This page records a search among 10 crystals that contain gallium for a band gap of 1.91 eV, with a tolerance of 0.10 eV. Each candidate is calculated in turn with HSE06 in VASP. Structures were not relaxed in these runs but taken from a prior relaxation with PBEsol.

The following table lists the candidates together with their mean atomic mass, known beforehand.

| candidate | mean atomic mass (u) |
|---|---|
| AlGa3SbAs3 (P3m1) | 73 |
| GaAl3As4 (Amm2) | 56 |
| TiGa12 (Im-3) | 68 |
| Li3GaPbTe4 (P-43m) | 90 |
| GaB2P3 (Imm2) | 31 |
| YZnGaO4 (R3m) | 41 |
| Ga3InN4 (P3m1) | 48 |
| Ga2SbP (P3m1) | 73 |
| ScGa2InB4N8 (C2) | 28 |
| AlGaIn2Se6 (P-6m2) | 80 |

Previous results for crystals that contain gallium point to a trend: a higher mean atomic mass mostly comes with a smaller band gap. The search follows this trend.

A first calculation, for TiGa12, yields a band gap of 0.00 eV. The result is too low. Choosing a lower mean atomic mass, we take YZnGaO4, whose mean atomic mass is 41 u, and get 4.06 eV. The last two results, taken on a straight line, reach the target at a mean atomic mass of approximately 55 u. The candidate closest to this value is GaAl3As4 (56 u), for which the result is 1.97 eV. That makes this the crystal we were after, and the search is complete.